The question for GaInP2 (R3m) is at which pressure its maximum zone-centre phonon frequency without LO shift reaches 346.94 cm⁻¹, within 0.40 cm⁻¹. We answer it with MACE-MPA-0 calculations in MACE 0.3.16. We can run the calculations at 0, 0.5, 1 and 1.5 GPa and at no other settings.

First up is 0.5 GPa, giving 344.13 cm⁻¹. This falls short of the target, but from one run the direction is unclear. A run at 1.5 GPa gives 349.68 cm⁻¹. A straight line through the last two runs reaches the target at about 1.01 GPa. The nearest available setting is 1 GPa, which gives 346.92 cm⁻¹. That is inside the tolerance, so the search stops here after three runs.